**A search among films that contain carbon for a prescribed electron affinity**

The aim is to identify, from 11 films that contain carbon, a crystal whose electron affinity equals 1.899 eV with a tolerance of 0.100 eV. Candidates are calculated one after another with r2SCAN in the unnamed plane-wave code.

The candidates are listed below together with their band gap, as obtained in earlier calculations.

```
candidate       crystal structure                    film  band gap (eV)
Al4SiC2(11-20)                  –  7 Å, Si at the surface          0.490
Na5LiC6(010)                 Imm2                  18.2 Å          3.630
Mg2C(111)            antifluorite                  15.7 Å          1.088
KCaCO3F(11-20)              P-6m2                   7.7 Å          4.568
GeC(10-10)               wurtzite        11.3 Å, H-capped          2.948
ZnCN2(110)                  I-42d                  12.4 Å          3.482
Si2GeC(11-20)                P3m1                   8.7 Å          0.154
HC2N3(110)                 Cmc2_1                   7.7 Å          3.381
CsCSN(100)                   Pnma                   8.2 Å          4.758
KSrCO3F(11-20)              P-6m2                   5.2 Å          4.234
TiSiC2(11-20)                P3m1                   6.4 Å          1.067
```

Among films that contain carbon, previous calculations show that a larger band gap generally accompanies a smaller electron affinity. The selection is informed by this correlation.

The initial calculation, for Na5LiC6(010), returns an electron affinity of 1.269 eV. Since the result lies below the target, the next candidate should have a smaller band gap. The choice is GeC(10-10) (2.948 eV), giving 1.529 eV. As this falls short of the target, a crystal with a smaller band gap is chosen next: Mg2C(111), with 1.088 eV, which gives 1.924 eV. This crystal therefore meets the criterion of 1.899 eV, and the search concludes after three runs.